**Searching films that contain aluminium for one with the wanted surface energy**

The question was which of these 8 films that contain aluminium reaches a surface energy of 1.01 J/m², give or take 0.05 J/m². I worked through them one by one with PET-OMAD-S+D3(BJ) in UPET.

Earlier calculations give the mean nearest-neighbour distance for each candidate, as follows:

| candidate | crystal structure | film | mean nearest-neighbour distance (Å) |
|---|---|---|---|
| YScAlN3(11-20) | P3m1 | 9.5 Å | 2.0462 |
| ScAlIn2N4(010) | Cm | 5.1 Å | 1.9522 |
| Al2Ga3P5(11-20) | R3m | 5.8 Å | 2.3219 |
| AlGa4Sb5(11-20) | R3m | 8.7 Å | 2.6249 |
| GaAlSb2(110) | I-42d | 4.3 Å | 2.6077 |
| AlSb(110) | zinc blende | 15.2 Å | 2.6299 |
| Al3In2As4P(010) | Imm2 | 6.2 Å | 2.4636 |
| GaAlAs2(11-20) | R3m | 6.0 Å | 2.4316 |

Earlier results for films that contain aluminium show that those with a larger mean nearest-neighbour distance mostly have a lower surface energy, so I used that to guide my choice. I began with YScAlN3(11-20) and found a surface energy of 2.73 J/m². That was too high. I tried AlSb(110) next, with a mean nearest-neighbour distance of 2.6299 Å, which is larger, and found 0.86 J/m². The last two points, on a straight line, suggest a mean nearest-neighbour distance of about 2.5831 Å. Among those left, GaAlSb2(110) is nearest with 2.6077 Å. It came out at 0.73 J/m². GaAlSb2(110) went the wrong way, contrary to what I expected from its mean nearest-neighbour distance. So mean nearest-neighbour distance is only part of the picture, and I continued. As the last result was too low, the search moved to a smaller mean nearest-neighbour distance and took Al3In2As4P(010) (2.4636 Å), giving 1.00 J/m². So this one fits, and I did not need to look further.